Finding the biaxial strain in the (001) plane that gives HfTiVN3 (I4mm) a chosen volume per atom

For HfTiVN3 (I4mm), the volume per atom should reach 10.438 Å³, give or take 0.030 Å³. The setting varied is the biaxial strain in the (001) plane, and each run uses PET-OMat-S in UPET. Runs are available only at the following settings: -1.2, 0, +1.2 and +2.4 %.

At 0 %, the starting point, the result is 10.235 Å³. So far the result is too low. It is known that stretching a crystal usually gives it more volume, which points the search toward +1.2 %. That run gives 10.429 Å³. This result is close enough to the target of 10.438 Å³, and the search stops after two runs.